A lattice parameter a of 3.6329 Å, within 0.0060 Å, was sought for YAg (CsCl type) by varying the share of Ag replaced by In. All runs were performed with LDA in GPAW. Runs are restricted to the settings 0, 33.3, 66.7 and 100 %.

At 0 %, the first calculation yielded 3.5358 Å.
Since the first run, at the outermost setting, gave too low a value, only one direction was left open. Accordingly, 33.3 % was examined next, and 3.5779 Å was obtained.
A straight line through the last two runs reaches the target at about 77 %. The nearest available setting, 66.7 %, gave 3.6301 Å.
This result is within the tolerance, so the search was concluded.